# Finding the biaxial strain in the (001) plane that gives ZnCd2Hg3Te3S3 (Cm) a wanted mean nearest-neighbour distance

At which biaxial strain in the (001) plane does ZnCd2Hg3Te3S3 (Cm) have a mean nearest-neighbour distance of 2.5390 Å, within 0.0006 Å? To find out, we run Stillinger-Weber calculations in LAMMPS 22 Jul 2025 at several settings. Here the available settings are -1, -0.5, 0, +0.5 and +1 %, and results exist for no others.

The search opens with a run at +1 %, which gives 2.5424 Å. We know that stretching a crystal usually moves its atoms apart. With the value so far too high, this tells us to continue with +0.5 %, and that run yields 2.5393 Å. Since this lies within the tolerance of the target value, we stop here, having made two runs in total.